We want the biaxial strain in the (001) plane at which the maximum atomic spin moment of FeCo3 (C2/m) comes to 2.373 μB, give or take 0.007 μB. Calculations with PBEsol in VASP 6.6.1 should tell us. The settings available for runs are -2.4, -1.2, 0, +1.2 and +2.4 %, and only those.

Starting point: 0 %, which gives 2.440 μB. That is too high, and one run does not show which way to move, so the second run goes at -2.4 %. It gives 2.373 μB. Good enough: it is inside the tolerance band around 2.373 μB, so no further runs are needed.